# Matching a required volume per atom of AlGa4Sb3As2 (Cm) through the share of As replaced by P

The question was at which share of As replaced by P AlGa4Sb3As2 (Cm) would have a volume per atom of 25.020 Å³, to within 0.060 Å³. Calculations with PET-MAD-S 1.6+D3(BJ) in UPET were used to answer it. Runs were possible only at the settings 0, 25, 50, 75 and 100 %, so the calculations were limited to these values.

The search began at 50 %, with a result of 25.349 Å³. The value was above the target. Since one run could not show the direction, a second run was made at 0 %, which gave 25.960 Å³.

From a straight line through the two most recent runs, the target lay at about 77 %. The next run was made at 75 %, the nearest available setting, and gave 25.055 Å³. This result was close enough to the target of 25.020 Å³, and the search was stopped after three runs.